Which of these 13 films that contain zinc has a band gap of 4.10 eV, give or take 0.10 eV? We go through them one by one, computing the band gap with HSE06 in the unnamed plane-wave code. From earlier calculations we already know the mean nearest-neighbour distance of each candidate, which is listed here:

| candidate | crystal structure | film | mean nearest-neighbour distance (Å) |
|---|---|---|---|
| Zn4CdTe4Se(100) | Imm2 | 6.4 Å | 2.5607 |
| ZnHgSe2(100) | Pna2_1 | 3.6 Å | 2.4452 |
| Mg2ZnCdSe4(100) | I-42m | 11.8 Å | 2.4460 |
| Sr2ZnBiP(010) | P2_1/m | 6.7 Å | 2.6719 |
| Zn2Cd2SeS3(11-20) | R3m | 8.0 Å | 2.3839 |
| ZnAlPS(11-20) | R3m | 5.7 Å | 2.2863 |
| MgZnTe2(110) | I-42d | 11.1 Å | 2.6593 |
| ZnCN2(110) | I-42d | 12.4 Å | 1.3986 |
| ZnSe(11-20) | R3m | 8.0 Å | 2.4052 |
| TiZnO3(10-11) | R-3 | 16.7 Å | 1.8729 |
| ZnP2(100) | Pna2_1 | 13.8 Å | 2.2338 |
| Ba3ZnN2O(110) | P4/mmm | 11.5 Å | 2.2555 |
| ZnMoO4(110) | P2/c | 7.2 Å | 1.7932 |

What guides the choice is a trend in earlier results for films that contain zinc: where the mean nearest-neighbour distance is larger, the band gap is mostly smaller.

Beginning with ZnSe(11-20), we get a band gap of 3.02 eV. Since that is too low, ZnP2(100), with a smaller mean nearest-neighbour distance of 2.2338 Å, is next. Result: 2.17 eV. That went the wrong way: ZnP2(100) takes us further from the target, which shows the mean nearest-neighbour distance alone doesn't decide it. We keep going. We're below the target, so we pick ZnMoO4(110), whose mean nearest-neighbour distance of 1.7932 Å is smaller. That gives 4.10 eV. With that result, close to 4.10 eV, this crystal is the one the search was looking for.